## Search over biaxial strain in the (11-20) plane for a prescribed electronic permittivity of GaN (wurtzite)

Using VASP 6.6.1 with PBEsol, we determined which biaxial strain in the (11-20) plane brings the electronic permittivity of GaN (wurtzite) to 5.844, allowing a deviation of 0.010. Runs are available at -3.6, -2.4, -1.2 and 0 % and at no other settings.

A calculation at −1.2 % gives a value of 5.748. As the result lies below the target and one point alone does not show which way to proceed, we tried 0 % next, obtaining 5.839. With 5.839 at 0 %, the target of 5.844 is reached. The search took two runs.